Goal: find which of 12 crystals of space group C2 has a formation energy of -0.4284 eV/atom, within 0.1000 eV/atom. We calculate the formation energy one candidate at a time with PBEsol in GPAW 26.7.0. We already have the mean atomic mass for all candidates, listed here:

<table>
<tr><th>candidate</th><th>mean atomic mass (u)</th></tr>
<tr><td>ZnCd5Se6</td><td>91.77</td></tr>
<tr><td>Si2SeS3</td><td>38.55</td></tr>
<tr><td>GaIn3Te2Se2</td><td>103.42</td></tr>
<tr><td>SnCO4</td><td>32.45</td></tr>
<tr><td>Mo3SiGe5</td><td>75.45</td></tr>
<tr><td>Al3In4As7</td><td>76.05</td></tr>
<tr><td>Ti2SiO6</td><td>24.42</td></tr>
<tr><td>Al2GaIn3Sb6</td><td>99.89</td></tr>
<tr><td>SnC3O8</td><td>23.56</td></tr>
<tr><td>In6BiSbAs2P2</td><td>102.62</td></tr>
<tr><td>LaLuTa2O8</td><td>66.98</td></tr>
<tr><td>Te8S</td><td>116.98</td></tr>
</table>

Earlier work on crystals of space group C2 suggests a rule of thumb: where the mean atomic mass is higher, the formation energy is mostly higher too. We follow it here.

1. Starting with In6BiSbAs2P2: -0.1086 eV/atom.
2. The last result is above the target, so the search moves to a lower mean atomic mass. ZnCd5Se6, with 91.77 u, gives -0.4840 eV/atom.

That settles it: this is the crystal we were looking for.